## Setting the mean nearest-neighbour distance of AlBPN (P-6m2) by varying the biaxial strain in the (0001) plane

Calculations with PBE+D3 in Quantum ESPRESSO are used to find the biaxial strain in the (0001) plane at which the mean nearest-neighbour distance of AlBPN (P-6m2) equals 1.850 Å within 0.003 Å. The available settings are -0.75, 0, +0.75 and +1.5 %. No other setting can be run.

First, +1.5 %: the run gives 1.855 Å.

It is known that stretching a crystal usually moves its atoms apart. Because the current value is too high, the next run used 0 % and obtained 1.827 Å.

The results at 0 % and +1.5 % bracket the target. A run at +0.75 % gives 1.841 Å.

The search ends without a match. The target of 1.850 Å lies between the results for +0.75 % and +1.5 %, which are adjacent settings, yet both miss the tolerance. Of the two, +1.5 % comes closest with 1.855 Å. Linear interpolation puts the target near +1.23 %.